Calculations with PBEsol in the unnamed plane-wave code, one candidate at a time, are used to find which of 10 crystals that contain chlorine has a volume per atom of 15.236 Å³, within 0.800 Å³. We already know the mean atomic mass of all candidates:

```
candidate      structure  mean atomic mass (u)
Li6BrClO2         P4/mmm                    19
Ba3In2Cl2O5       I4/mmm                    66
CsCuBrCl2           Cmcm                    69
LiAgCl2             Pmmn                    46
Li2BrCl             P3m1                    32
NaScNCl              R3m                    29
LuBi2ClO4         P4/mmm                    87
Sc2Cl3F3           P-6m2                    32
Cs3Rb3IBr2Cl3       Cmm2                    87
BaSrBiCl          P4/mmm                   117
```

We can be guided by a trend seen before in crystals that contain chlorine: those with a higher mean atomic mass mostly have a larger volume per atom. Our first choice is Cs3Rb3IBr2Cl3, which gives 35.047 Å³. This is too high, so we turn to a crystal with a lower mean atomic mass: Li6BrClO2, with 19 u. It gives 11.762 Å³. Drawing a straight line through the last two points, we expect the target near a mean atomic mass of 29 u. The closest remaining candidate is NaScNCl, at 29 u, which yields 15.747 Å³. This is the crystal we were looking for, so the search ends after three runs.